# Matching a target mean nearest-neighbour distance within crystals that contain nitrogen

We are looking for a crystal among 9 crystals that contain nitrogen with a mean nearest-neighbour distance of 1.4992 Å, give or take 0.0200 Å. Each candidate is calculated in turn with PET-OMAD-S in UPET.

The table below gives the mean atomic mass of each candidate, which is known beforehand.

```
candidate	structure	mean atomic mass (u)
TiMoN	Imma	52.61
AlGa4InN6	P3	42.06
Zr3Hf5N8	Cm	79.89
Al7GaN8	P3m1	23.17
Hf3CN2	I4/mmm	95.92
CaCN2	I-42d	20.03
Ge2N2O	Cmc2_1	37.85
Si2GeN4	spinel	26.40
Al6GaSbN8	Pm	29.09
```

The choice is guided by a trend seen in earlier results for crystals that contain nitrogen: the ones with a higher mean atomic mass mostly have a larger mean nearest-neighbour distance. The first candidate, Hf3CN2, gives 2.2511 Å. The result is above the target, so we move to a lower mean atomic mass and try CaCN2, at 20.03 u. It gives 1.5029 Å. The result falls inside the tolerance, so this crystal is the one we were after.